The candidates are 15 crystals of space group Pmm2. The goal is a mean nearest-neighbour distance of 2.0914 Å, within 0.0300 Å. We calculate the mean nearest-neighbour distance of one candidate after another, with r2SCAN in the unnamed plane-wave code.

The candidates and their known mean atomic mass are listed here.

```
candidate   mean atomic mass (u)
Al3InN4                       31
KLuZr2O6                      49
Ge7Pb                         89
RuOsB4                        56
Y2Sc3In3N8                    48
LiZrNbCu                      64
TaWSiC                       101
NbWCN                         76
TiNbPb2O6                     65
TiNb3N4                       48
ZrNb3N4                       53
ScAlIn2N4                     45
NbWSiGe                       94
ZrHfTi2N4                     53
BeCdSeS                       58
```

We choose by mean atomic mass. For crystals of space group Pmm2, a higher mean atomic mass has mostly gone with a larger mean nearest-neighbour distance.

The calculation for TaWSiC comes first. It gives a mean nearest-neighbour distance of 2.3088 Å. The value is too high. A lower mean atomic mass should help, so we try NbWCN (76 u). It gives 2.1895 Å. A linear estimate from the last two results gives a mean atomic mass of about 55 u. The closest remaining candidate is RuOsB4 (56 u). Its result is 1.9344 Å. Linear estimate for the mean atomic mass: about 68 u. Nearest remaining candidate: TiNbPb2O6, with 65 u. Result: 2.0933 Å. So this is the crystal we wanted. It meets 2.0914 Å.